# Selecting one of the crystals that contain indium by its transverse speed of sound

A crystal with a transverse speed of sound of 2.53 km/s, within 0.05 km/s, is sought among 11 crystals that contain indium. One candidate at a time is calculated with SevenNet-0+D3(BJ) in SevenNet.

Earlier calculations provide the volume per atom for every candidate. The following table collects these values.

| candidate | structure | volume per atom (Å³) |
|---|---|---|
| AlInO3 | Cm | 11.2 |
| Ga2InN3 | Immm | 10.8 |
| ScInO3 | C2/m | 12.8 |
| Al2In4AsPN4 | Cm | 17.3 |
| AlGa2InO6 | R3 | 10.2 |
| Y2InN3 | Immm | 14.0 |
| Al2GaInO6 | Cm | 10.9 |
| AlGa3In2P6 | P3m1 | 21.9 |
| Y4AlGaIn4N10 | P2/m | 12.6 |
| Al2GaInSe6 | R3 | 21.9 |
| ScInCu2O4 | C2/m | 13.4 |

Earlier results are available for crystals that contain indium. They show that the transverse speed of sound mostly falls as the volume per atom rises, so a larger volume per atom points to a lower transverse speed of sound. This guides the selection.

The first candidate is Y2InN3, with a transverse speed of sound of 3.38 km/s.

Since the value is too high, AlGa3In2P6 is taken next for its larger volume per atom of 21.9 Å³. The result is 2.54 km/s.

This crystal is the one that was sought. Its value matches the target of 2.53 km/s within the tolerance.